**Finding a crystal with a chosen maximum gap near the Fermi level among hafnium-doped crystals**

Our task is to find, among 9 hafnium-doped crystals, a crystal with a maximum gap near the Fermi level of 2.7 eV, within 0.1 eV. Each candidate gets its own PBE calculation in GPAW 26.7.0. Here is the distance to the site's neighbours for each candidate, taken from earlier calculations.

```
candidate  crystal structure                      defect  mean distance to neighbours (Å)
Li2TaNbS6             Pmc2_1  Hf-doped, cell of 40 atoms                            2.542
BaSrTi2O6               P4mm  Hf-doped, cell of 30 atoms                            2.084
YAgF4                   R-3m  Hf-doped, cell of 24 atoms                            2.157
NaNbO3                   R3c  Hf-doped, cell of 30 atoms                            2.033
Ba2TiSnO6              Fm-3m  Hf-doped, cell of 40 atoms                            2.107
Zr2SiGeO8                I-4  Hf-doped, cell of 48 atoms                            2.220
ScAl3N4                   Cm  Hf-doped, cell of 32 atoms                            2.076
VGaC2                    R3m  Hf-doped, cell of 28 atoms                            2.167
YSc2InN4               I-4m2  Hf-doped, cell of 32 atoms                            2.254
```

Earlier results for hafnium-doped crystals show that those with a larger distance to the site's neighbours mostly have a smaller maximum gap near the Fermi level. We use that to pick which candidate to try.

First up is Hf-doped YAgF4. It comes out at 2.1 eV.

Since we're below the target, we try Hf-doped BaSrTi2O6, with its smaller distance to the site's neighbours of 2.084 Å. It gives 1.9 eV.

Here Hf-doped BaSrTi2O6 pulls us away from the target, contrary to what distance to the site's neighbours suggests. So distance to the site's neighbours is not all that matters, and we continue. Since we're below the target, we try Hf-doped NaNbO3, with its smaller distance to the site's neighbours of 2.033 Å. It gives 2.7 eV.

That matches what we want, so this crystal is our answer.